### Finding the biaxial strain in the (110) plane that gives LaInAg2 (Heusler) a chosen density

The question for LaInAg2 (Heusler) is at which biaxial strain in the (110) plane its density reaches 8.32 g/cm³, within 0.01 g/cm³. We answer it with PET-MAD-S 1.6 calculations in UPET 0.3.1. The calculations can only be run at the following settings: -1.5, 0, +1.5 and +3 %.

The first run, at +3 %, gives 8.19 g/cm³. Our current result is too low. We know from physics that stretching a crystal usually lowers its density. This points to +1.5 % as the next setting, and the calculation gives 8.28 g/cm³. The last step went the right way but not far enough, so the next run is at -1.5 %, further on. It gives 8.42 g/cm³. A straight line through the last two runs reaches the target at about +0.6 %. The nearest setting available is 0 %, which gives 8.35 g/cm³. Since 0 % and +1.5 % are adjacent settings and the target of 8.32 g/cm³ lies between their results, the search cannot be refined any further. Neither result is within the tolerance. We report 0 % as the closer one, with 8.35 g/cm³. Drawing a straight line between the two results, the target would be reached at about +0.6 %.